I want the biaxial strain in the (001) plane at which TaMo (Cmmm) has a volume per atom of 16.99 Å³, to within 0.02 Å³. To find it, I run optB88-vdW calculations in VASP 6.6.1. I can only carry out calculations at -0.8, 0, +0.8 and +1.6 % and at no other setting.

I start at +1.6 %, which gives 17.12 Å³.

The result is too high. I know that stretching a crystal usually gives it more volume, so the next setting is 0 %. It gives 16.86 Å³.

A straight line through the last two runs reaches the target at about +0.80 %. The nearest available setting is +0.8 %, which gives 16.99 Å³.

I am now within the tolerance of the target and stop after three runs.